### Selecting among crystals that contain iodine by effective electron mass

The candidates are 12 crystals that contain iodine, and the target is an effective electron mass of 0.450 mₑ, within 0.020 mₑ. Calculations with PBEsol in GPAW treat them one at a time. Earlier calculations provide the minimum direct gap of all candidates, as summarized below.

```
candidate	structure	minimum direct gap (eV)
NaInI2O6	Pc	1.09
K2SnPbIBr5	Pmmm	0.54
KTlI2	P-3m1	2.76
NaTlI2	P4/mmm	2.31
TlI	CsCl type	1.71
KPbIBrCl	Pmmm	1.12
Cs2SnPbI6	P4/mmm	0.55
RbTl2BiI6	Fm-3m	2.47
CsCuICl	P4/mmm	0.37
Cs2SnI3Cl3	R3m	0.78
BaIF	P4/nmm	3.77
CsGeI3	R3m	0.38
```

For crystals that contain iodine, earlier results link a larger minimum direct gap with a larger effective electron mass in most cases, which indicates where to look next. The search opens with RbTl2BiI6, at 0.590 mₑ. With the result above the target, the search moves to a smaller minimum direct gap and takes TlI (1.71 eV), which gives 0.273 mₑ. The last two results, taken along a straight line, suggest a minimum direct gap of roughly 2.13 eV. Among the candidates left, NaTlI2 with 2.31 eV is the closest match and gives 0.432 mₑ. This is the crystal sought, and the search ends.